Search over strain along [001] under uniaxial stress for Ti2V2Si3Ge (Pmm2): the uniaxial stress should come to 3.1 GPa within 0.4 GPa. Calculations: PBEsol, Quantum ESPRESSO. The available settings are -3, -1.5, +1.5 and +3 %, and no runs can be made at other values.

Starting at +3 %, the result is 4.1 GPa. So far the result is too high. Because more stretching needs more tensile stress, the search moves to +1.5 %. The result there is 2.3 GPa. The search ends without a match. +1.5 % and +3 % are neighbours among the available settings, and their results bracket 3.1 GPa without either falling within the tolerance. Closest is +1.5 %, with 2.3 GPa. Linear interpolation puts the target at about +2.2 %.